The question is which biaxial strain in the (0001) plane gives MgSe (wurtzite) a density of 3.06 g/cm³, to within 0.01 g/cm³, and it is answered by PBE calculations in SIESTA. Here the available settings are -2, -1, 0, +1 and +2 %, and results exist for no others.

We begin at +1 % and obtain 3.09 g/cm³. As the value we have is too high, we use the fact that stretching a crystal usually lowers its density to decide where to go next. This points to +2 %, for which the calculation gives 3.06 g/cm³. This meets the target of 3.06 g/cm³ within the tolerance, which ends the search.